# Adjusting biaxial strain in the (010) plane to reach a chosen mean nearest-neighbour distance in ZrTi3Si4 (Pmmm)

Aim of this series: the biaxial strain in the (010) plane giving ZrTi3Si4 (Pmmm) a mean nearest-neighbour distance of 2.674 Å within 0.003 Å, found from runs with PBEsol in Quantum ESPRESSO 7.5. The runs were limited to -0.8, 0, +0.8 and +1.6 %. No other settings were possible.

The series began at +0.8 %, with a result of 2.653 Å. Result too low. Because stretching a crystal usually moves its atoms apart, the search moved to +1.6 %, which returned 2.674 Å. The search ended here, since the result was inside the tolerance. Total: two runs.